Out of 9 crystals of space group Cmmm, we want one whose net spin moment per atom comes to 2.3 μB, with a tolerance of 0.1 μB. The net spin moment per atom is computed with PBEsol in SIESTA, one candidate after another. The crystal structures had been relaxed with PBE before these calculations.

Here are the densities of states near the Fermi level of the candidates, all from earlier calculations.

| candidate | DOS within 0.2 eV of the Fermi level (states/eV per atom) |
|---|---|
| TiNbO4 | 0.6 |
| TiVO4 | 0.5 |
| HfCrN | 0.8 |
| MnMo | 1.0 |
| VCrO4 | 0.3 |
| CoNiPt2 | 1.3 |
| FeRu | 1.3 |
| Fe2NiPt | 0.6 |
| Fe5Ni | 0.9 |

For crystals of space group Cmmm, earlier results suggest that the density of states near the Fermi level and the net spin moment per atom rise together: a higher density of states near the Fermi level mostly means a larger net spin moment per atom. The choice of candidate follows this rule. The first candidate is Fe2NiPt, and its net spin moment per atom comes out as 1.6 μB. To bring the result up, we choose Fe5Ni, whose density of states near the Fermi level of 0.9 states/eV per atom is higher. Its result is 2.3 μB. Its value is close enough to 2.3 μB, which makes it the crystal we wanted. The search took two runs.